## Setting the volume per atom of GaAgHg2Te4 (I-42m) by varying the biaxial strain in the (001) plane

We seek the biaxial strain in the (001) plane at which GaAgHg2Te4 (I-42m) has a volume per atom of 31.37 Å³. A deviation of 0.02 Å³ is accepted. The volume per atom is calculated with PBEsol+D3(BJ), using SIESTA. The choice of setting is limited. A run can be made at -2.25, -1.5, -0.75 and 0 % only.

A first calculation at -1.5 % yields 31.20 Å³.

The current value is too low. We recall that stretching a crystal usually gives it more volume. This points to 0 % as the next setting, and the calculation gives 31.51 Å³.

On a linear estimate, the target lies at about -0.68 %. The nearest setting we can use is -0.75 %. There the value is 31.37 Å³.

The result is close enough to 31.37 Å³. The search is complete after three runs.